Question: at which strain along [001] under uniaxial stress does the mean nearest-neighbour distance of Ba2TiSnO6 (P4/mmm) reach 2.2000 Å, within 0.0005 Å? Answered by calculations with PBE in GPAW. The calculations can be done at 0, +0.75, +1.5 and +2.25 % and at no other settings.

Run 1, at 0 %, gives 2.1899 Å.

With the value too low, +1.5 % is taken next, since stretching a crystal usually moves its atoms apart. Obtained: 2.1967 Å.

Straight-line estimate: +2.23 %. Next run at the nearest available setting, +2.25 %. Result 2.2001 Å.

That meets the target 2.2000 Å within tolerance. Search stopped after three runs.